# Search over biaxial strain in the (001) plane for a prescribed minimum optical phonon frequency in AgAu2 (Immm)

Target: a minimum optical phonon frequency of 76.9 cm⁻¹ (tolerance 0.2 cm⁻¹) for AgAu2 (Immm), adjusted through the biaxial strain in the (001) plane. Method: EAM, LAMMPS 22 Jul 2025. Calculations are available only at -4.5, -3, -1.5 and 0 %.

Starting at -1.5 %, the calculation gives 73.9 cm⁻¹. As the value is below the target and its dependence on the setting is not yet known, a further run was made at 0 %, yielding 68.9 cm⁻¹. Drawing a straight line through the last two points places the target at about -2.4 %. The run at -3 %, the nearest available setting, gives 76.8 cm⁻¹. With this result inside the tolerance, the search is complete. It required three runs.